Finding the strain along [0001] under uniaxial stress that gives AlBN2 (R3m) a target band gap

At which strain along [0001] under uniaxial stress does the band gap of AlBN2 (R3m) come to 2.952 eV, within 0.007 eV? We answer this with PBEsol calculations in VASP 6.6.1. Runs are available at -0.5, 0, +0.5 and +1 % and at no other setting.

At 0 %, the first calculation yields 3.010 eV. The result is too high. One point does not fix the direction, so we test +1 %, which yields 2.937 eV. Since the results at 0 % and +1 % bracket the target, the next run uses +0.5 %, which lies between them, and yields 2.974 eV. Settings +0.5 % and +1 % are neighbours, and their results enclose the target of 2.952 eV. Neither result lies within the tolerance, so the search stops without a match. The nearest result belongs to +1 % (2.937 eV), and a straight line between the two reaches 2.952 eV at roughly +0.80 %.